The search looks for the biaxial strain in the (100) plane that brings the strain normal to the plane of BaSrRu2O6 (Amm2) to 0.4 % within 0.1 %, using PBE calculations in Quantum ESPRESSO. Calculations can be run at -1.5, -0.75, +0.75 and +1.5 % and at no other settings.

The search starts at +0.75 % with a result of −0.4 %.
It is known that a crystal that is stretched in a plane usually gets thinner across it. As the value so far is too low, −1.5 % is chosen next and yields 0.9 %.
From a straight line through the last two results, the target lies near −0.63 %. At −0.75 %, the closest available setting, the result is 0.4 %.
With this result inside the tolerance, the search for 0.4 % is complete.